We determine, with r2SCAN in VASP 6.6.1, the biaxial strain in the (0001) plane at which In2O3 (R-3c) attains a band gap of 1.28 eV to within 0.02 eV. The calculations use structures previously relaxed with PBE. Calculations are available only at -1, 0, +1 and +2 %.

Starting at 0 % gives 1.52 eV. Since the result is too high and a single run fixes no direction, +1 % is tried next and gives 1.41 eV. From a straight line through the last two points, the target lies near +2.2 %. The run at +2 %, closest to it, yields 1.28 eV. This is within tolerance, and the search ends.